We want the strain along [001] under uniaxial stress at which Ca3SbN (Pm-3m) has a minimum direct gap of 0.329 eV. A deviation of up to 0.005 eV is acceptable. The calculations use PBE in VASP. The calculations are limited to the settings 0, +1.2, +2.4 and +3.6 %.

We begin at 0 %. The result is 0.392 eV. The first setting lies at the end of the range. Its value is too high. So the search continues on the one side that is left, with +2.4 %. This gives 0.326 eV. This lies within the tolerance, so we are done. If we interpolate between the runs, the exact value 0.329 eV lies at roughly +2.29 %.